## Selection by maximum zone-centre phonon frequency without LO shift among crystals of space group I-4

Which of 11 crystals of space group I-4 has a maximum zone-centre phonon frequency without LO shift of 604.71 cm⁻¹, within 20.00 cm⁻¹? To answer this, the maximum zone-centre phonon frequency without LO shift is computed for each candidate in turn, with MACE-MPA-0+D3(BJ) in MACE 0.3.16.

The table below lists the bulk modulus of each candidate as obtained in earlier calculations.

| candidate | bulk modulus (GPa) |
|---|---|
| NaLiIn2Se4 | 34.62 |
| Mg2SiGeN4 | 165.52 |
| NaLaAu4O8 | 82.12 |
| Ba2SiGeN4 | 114.42 |
| LuTaSi2O8 | 230.25 |
| Al4GaAs5 | 86.91 |
| Mg4NbAlO8 | 86.18 |
| KLaAu4O8 | 90.38 |
| Ca2SiGeN4 | 132.47 |
| Cu2HgSiSe4 | 64.86 |
| Sr2SiGeN4 | 136.81 |

Earlier results for crystals of space group I-4 show that a higher bulk modulus mostly goes with a higher maximum zone-centre phonon frequency without LO shift. This tendency guided the choice of candidates. For the first candidate, Ba2SiGeN4, the maximum zone-centre phonon frequency without LO shift comes out as 835.71 cm⁻¹. The result lies above the target, so Cu2HgSiSe4, whose bulk modulus is lower at 64.86 GPa, is calculated next. It yields 360.50 cm⁻¹. A linear estimate based on the two most recent results suggests a bulk modulus near 90.33 GPa. Calculated next is KLaAu4O8, the nearest remaining at 90.38 GPa, giving 600.63 cm⁻¹. As the result lies within the tolerance, the search ended with this crystal.